Matching a set substitution energy within a group of silicon-doped crystals

Which of 12 silicon-doped crystals has a substitution energy of 1.72 eV, within 0.02 eV? The substitution energy is calculated for one candidate at a time, with PBE+D3(BJ) in GPAW.

Earlier calculations give the distance to the site's neighbours of each candidate. The table below lists them.

| candidate | crystal structure | defect | mean distance to neighbours (Å) |
|---|---|---|---|
| GaInTeSe | P-6m2 | Si-doped, −0.5% biaxial strain in the (0001) plane, cell of 32 atoms | 2.414 |
| Ga8Se5S3 | P3m1 | Si-doped, cell of 48 atoms | 2.386 |
| Ga2SeS | P3m1 | Si-doped, cell of 32 atoms | 2.270 |
| Ga2In2TeSe3 | P3m1 | Si-doped, cell of 32 atoms | 2.458 |
| AlGa3P4 | P-4m2 | Si-doped, cell of 32 atoms | 2.406 |
| GaSe | P6_3/mmc | Si-doped, −0.8% biaxial strain in the (0001) plane, cell of 32 atoms | 2.390 |
| Ga3InS4 | P3m1 | Si-doped, cell of 32 atoms | 2.275 |
| As4P | Cm | Si-doped, cell of 30 atoms | 2.460 |
| InS | P6_3/mmc | Si-doped, cell of 32 atoms | 2.316 |
| Al4TeSeS2 | P3m1 | Si-doped, cell of 32 atoms | 2.339 |
| Ga4Te2SeS | P3m1 | Si-doped, cell of 32 atoms | 2.544 |
| Ga4Se3S | P3m1 | Si-doped, cell of 32 atoms | 2.392 |

For silicon-doped crystals, earlier results link a larger distance to the site's neighbours with a lower substitution energy in most cases. The choice of the next candidate followed this rule. First, Si-doped GaSe is tried. It gives a substitution energy of 1.62 eV. The value is too low. The search moves to a smaller distance to the site's neighbours. Si-doped Al4TeSeS2, with 2.339 Å, gives 1.89 eV. A straight line through the two latest results points to a distance to the site's neighbours near 2.371 Å. Si-doped Ga8Se5S3 has a distance to the site's neighbours of 2.386 Å, the closest among those left. The result is 1.72 eV. This is the crystal that was looked for. No further crystals were checked.